We want the biaxial strain in the (0001) plane at which MgZnO2 (P3m1) has an in-plane stress of 1.85 GPa, give or take 0.20 GPa. The runs below use PET-OMat-S in UPET. Only the following settings are available for the runs: -1, -0.5, +0.5 and +1 %.

The first run, at -0.5 %, gives -0.96 GPa. The value so far is too low. Since more stretching needs more tensile stress, the next setting to try is +1 %, and that gives 1.94 GPa.

That is within the tolerance, so the search stops here. Interpolated between the runs, the setting for exactly 1.85 GPa is about +0.953 %.